Picking a crystal by elastic constant C11 from among crystals that contain nitrogen

Let's find a crystal among 8 crystals that contain nitrogen whose elastic constant C11 is 311.15 GPa, within 8.00 GPa. We run MACE with MACE-MPA-0 on one candidate at a time. Each candidate's formation energy is already known from earlier calculations, and the table collects them:

<table>
<tr><th>candidate</th><th>formation energy (eV/atom)</th></tr>
<tr><td>HgSiPN (P3m1)</td><td>0.0920</td></tr>
<tr><td>Cs2Zn3SeN2 (P6/mmm)</td><td>-0.1424</td></tr>
<tr><td>ZrCrMoN3 (P3m1)</td><td>-0.7484</td></tr>
<tr><td>Al2BN3 (P3m1)</td><td>-1.0716</td></tr>
<tr><td>AlB4PN4 (R3m)</td><td>-0.6851</td></tr>
<tr><td>Al2GaP2N (P3m1)</td><td>-0.5863</td></tr>
<tr><td>Sc2N (I4_1/amd)</td><td>-1.3064</td></tr>
<tr><td>Al2GaBN4 (P3m1)</td><td>-0.8898</td></tr>
</table>

To choose the next candidate, we lean on earlier results for crystals that contain nitrogen, which show that those with a higher formation energy mostly have a lower elastic constant C11.

We start with AlB4PN4, and its elastic constant C11 comes out as 399.21 GPa. Too high. Cs2Zn3SeN2, whose formation energy is -0.1424 eV/atom, is higher in formation energy and gives 59.95 GPa. From the last two results, a straight line says we need a formation energy of roughly -0.5442 eV/atom. Among the remaining crystals, Al2GaP2N is nearest with -0.5863 eV/atom. Its result is 151.52 GPa. Here is where the search stops. The rule that guided us, together with everything computed so far, puts the formation energy we need somewhere between -0.6851 eV/atom and -0.5863 eV/atom, and none of the remaining candidates lies in that range. The nearest result came from AlB4PN4, with 399.21 GPa, compared with the target of 311.15 GPa.